Adjusting biaxial strain in the (0001) plane in NaCNO (R3m) until the volume per atom matches the target

Goal: a volume per atom of 14.524 Å³ for NaCNO (R3m), within 0.020 Å³, by tuning the biaxial strain in the (0001) plane. Calculations: PBEsol in VASP. I can only run the calculations at 0, +0.5, +1 and +1.5 %.

I started at +1 % and got 14.406 Å³.

The current value is too low, and stretching a crystal usually gives it more volume. That points me to +1.5 %, which came out at 14.517 Å³. Good enough: the result is within tolerance, and I made two runs in total.